This search targets a maximum zone-centre phonon frequency without LO shift of 394.7 cm⁻¹, within 3.0 cm⁻¹, for Ca4Sb2O (I4/mmm), varying the biaxial strain in the (001) plane. All runs use PET-OMat-S in UPET 0.3.1. Runs can be performed at -3, -2, -1 and 0 %, and at no other setting.

Starting at -2 %, the calculation returns 369.2 cm⁻¹. The value is too low. One run does not indicate the direction, so a second run follows at 0 %, giving 324.3 cm⁻¹.

Linear estimation from the last two runs places the target near -3.1 %. The closest available setting, -3 %, gives 393.4 cm⁻¹. The result agrees with the target of 394.7 cm⁻¹ within the tolerance, so no further runs were made.